We are looking for a band gap of 2.652 eV, within 0.100 eV, among 11 crystals of space group P-43m. The band gap is calculated for one crystal at a time, with WC in FLEUR. A relaxation with r2SCAN provided the crystal structures for these calculations.

To guide the choice, we use the mean atomic mass, which is known for all candidates:

```
candidate    mean atomic mass (u)
AlGa3P4                        45
GaB3N4                         20
Ga4SbP3                        62
Li8Al3GaRh4                    39
Mg3ZnSe4                       57
Ga4BiP3                        73
Mg3Cd5Si4                      62
Cu4ICl3                        61
AlGa3Sb4                       90
Ga3BN4                         35
Ga4AsP3                        56
```

This trend holds for crystals of space group P-43m in earlier results: a higher mean atomic mass mostly comes with a smaller band gap. It helps us decide which candidate to try. As a first try we take Mg3Cd5Si4. The calculated band gap is 0.000 eV. This is too low, so a crystal with a lower mean atomic mass is chosen next: Ga3BN4, with a mean atomic mass of 35 u. It gives 2.482 eV. Being below the target, the result points to a lower mean atomic mass. For GaB3N4 (mean atomic mass 20 u), the calculation gave 3.633 eV. The search ends without finding a suitable crystal. By our rule and the values computed so far, the mean atomic mass should lie between 20 u and 35 u, yet none of the remaining candidates falls there. The closest result was for Ga3BN4, which gave 2.482 eV.